Using GLLB-SC in GPAW, we will calculate the effective electron mass of 14 crystals that contain carbon one by one until we find one at 0.76 mₑ, allowing a deviation of 0.02 mₑ. The structures used here were relaxed beforehand with a different method, PBE.

Here is the band gap of every candidate, taken from earlier calculations:

```
candidate         band gap (eV)
Si5SnC6 (P31m)             4.05
SiGeSn2C4 (P3m1)           2.21
Si9SnC2 (P3)               1.11
SiGeC14 (Imm2)             2.34
GeSiC2 (P6_3mc)            3.02
SiSnC2 (P6_3mc)            2.10
GeSnC2 (P6_3mc)            1.69
Rb4Si2GeCS2 (Cm)           2.65
KPbCO3F (P-6m2)            5.98
Si2GeC3 (P6_3mc)           3.22
Si3Ge3SnC (Cm)             0.45
KCdCO3F (P-6m2)            4.18
SiSnC2 (R3m)               1.93
SiC5N8 (I-4)               1.81
```

What do earlier results for crystals that contain carbon tell us? Mostly, a larger band gap goes together with a larger effective electron mass, and we will let this guide the choice.

1. As a first try, KCdCO3F gives 0.50 mₑ.
2. This is too low, so a crystal with a larger band gap is taken next: KPbCO3F, with 5.98 eV. It gives 0.77 mₑ.

This crystal matches the target, which ends the search after two runs.